The minimum direct gap of Y2ScInN4 (R-3m) is to reach 1.40 eV, within 0.01 eV, by choice of the biaxial strain in the (10-10) plane. Runs use PBE in CP2K. No settings other than 0, +1, +2 and +3 % are available for runs.

The search starts at 0 %, with a result of 1.50 eV. The result of the first run, made at an end of the range, is too high. Only settings on one side are left, and +2 % comes next, giving 1.43 eV. By a straight line through the last two runs, the target lies near +2.9 %. At +3 %, the nearest available setting, the result is 1.40 eV. This is within the tolerance. The search is complete after three runs.